Target: a density of states near the Fermi level of 0.58 states/eV per atom for AlNi (P2_13), within 0.01 states/eV per atom, reached by adjusting the thickness of a film with (001) faces. Each run is a PBE calculation in GPAW. Runs can be performed at the following settings only: 4.6, 6.9, 9.3 and 11.6 Å.

At 9.3 Å, the first result is 0.37 states/eV per atom.

Too low. Since one run does not show which way to go, 11.6 Å is tried next and gives 0.34 states/eV per atom.

Wrong direction. The next run is made at 6.9 Å, on the opposite side, and gives 0.50 states/eV per atom.

The direction was right, the step too short. The next run, at 4.6 Å, gives 0.58 states/eV per atom.

At 4.6 Å, 0.58 states/eV per atom is obtained, which meets the target of 0.58 states/eV per atom. This took four runs in all.